## Picking one of the crystals of space group R3m by its effective electron mass

Which of 12 crystals of space group R3m has an effective electron mass of 1.284 mₑ, within 0.030 mₑ? To find out, we calculate the effective electron mass for one candidate after another with PBEsol in the unnamed plane-wave code.

Earlier calculations already give the minimum direct gap of each candidate, as listed in the table below.

\begin{tabular}{lr}
\hline
candidate & minimum direct gap (eV) \\
\hline
Zn5Cd2Se7 & 0.74 \\
Ga7As5P2 & 0.71 \\
CsGeI3 & 0.75 \\
ZnAlAsS & 1.18 \\
Mg2Zn5Te6S & 0.72 \\
AlInAs2 & 0.51 \\
Ga4In3P7 & 0.76 \\
Y2ScGaN4 & 1.30 \\
ZrSi2N4 & 2.16 \\
Al4GaN5 & 3.12 \\
Pb2ClF3 & 3.91 \\
LiCSN & 4.80 \\
\hline
\end{tabular}

The choice is guided by a pattern seen in earlier results for crystals of space group R3m: a larger minimum direct gap mostly comes with a larger effective electron mass.

A first calculation for Y2ScGaN4 gives an effective electron mass of 0.290 mₑ. Below target. A candidate with a larger minimum direct gap is taken: Pb2ClF3, minimum direct gap = 3.91 eV, giving 0.810 mₑ. Because the result is too low, we choose LiCSN next, whose minimum direct gap of 4.80 eV is larger. Its value is 1.273 mₑ. This crystal therefore fulfils the search, which ends after three runs.